Which biaxial strain in the (001) plane gives PbTiO3 (P4mm) a refractive index of 2.599 within 0.008? Runs with PBEsol in VASP answer this. Only the settings -3.6, -2.4, -1.2 and 0 % are available for runs.

At −1.2 %: 2.621. The value is too high, and the direction is not yet known. A second run at 0 % gives 2.678. Going the other way, to −2.4 %, gives 2.579. Between −2.4 % and −1.2 % the result passes 2.599, but neither setting is close enough. Best available: −2.4 %, 2.579. Estimated crossing by linear interpolation: about −1.8 %.